The band gap of GaInSeS (Pm) is calculated at several values of share of Ga replaced by Al with PBE+D3(BJ) in GPAW 26.7.0, until it reaches 1.17 eV to within 0.02 eV. Runs can be carried out at 0, 25, 50, 75 and 100 %, and nowhere in between.

The search begins at 75 %, which gives 1.07 eV.

Too low, but with only one point the direction is unclear. A second run at 25 % gives 0.78 eV.

The last two runs, joined by a straight line, reach the target at approximately 92 %. The next run is therefore at 100 %, which gives 1.18 eV.

As this is within the tolerance around the target, the search ends.

Below is the full set of runs, listed in the order performed.

| share replaced (%) | band gap (eV) |
|---|---|
| 75 | 1.07 |
| 25 | 0.78 |
| 100 | 1.18 |